This search looks for the share of Re replaced by V that brings the density of states near the Fermi level of AlRe3 (Fm-3m) to 0.90 states/eV per atom, to within 0.02 states/eV per atom, using PBEsol calculations in GPAW 26.7.0. Only the settings 0, 33.3, 66.7 and 100 % are supported for runs.

The first run, at 0 %, gives 0.70 states/eV per atom. With the first run at an end of the range and its value too low, only one direction is left to explore. The workflow continues with 66.7 %: 1.14 states/eV per atom.

The last two runs define a straight line that meets the target at about 30 %. The nearest possible setting, 33.3 %, yields 0.90 states/eV per atom. This is within the tolerance of the target, and the search ends after three runs.

The following table records every run in the sequence in which it was carried out.

```
share replaced (%)  DOS within 0.4 eV of the Fermi level (states/eV per atom)
0                                                                        0.70
66.7                                                                     1.14
33.3                                                                     0.90
```